A crystal with the wanted Debye temperature among crystals that contain vanadium

I looked for a Debye temperature of 587.17 K, within 20.00 K, among 9 crystals that contain vanadium. Each candidate was calculated in turn, using PET-OMat-S in UPET. From earlier calculations, the candidates have the following volumes per atom.

```
candidate  structure  volume per atom (Å³)
Nb2VCN2       I4/mmm                10.646
Ta3VCr2C6         P3                10.726
VGaSnC          P3m1                17.288
HfVGe2          R-3m                17.776
Nb2VRe          P2/m                16.161
V4WCN4          P3m1                 9.119
VMnO4           Cmmm                10.038
Hf3VCo4        Im-3m                14.946
VWO5            Pmma                11.724
```

Among crystals that contain vanadium, a larger volume per atom mostly goes with a lower Debye temperature. That guides the choice here.

1. The first candidate was VGaSnC. Its Debye temperature came out at 295.51 K.
2. Too low. Next was VWO5, with a smaller volume per atom of 11.724 Å³. The result was 595.17 K.

That matches 587.17 K within the tolerance. This is the one. It took two runs.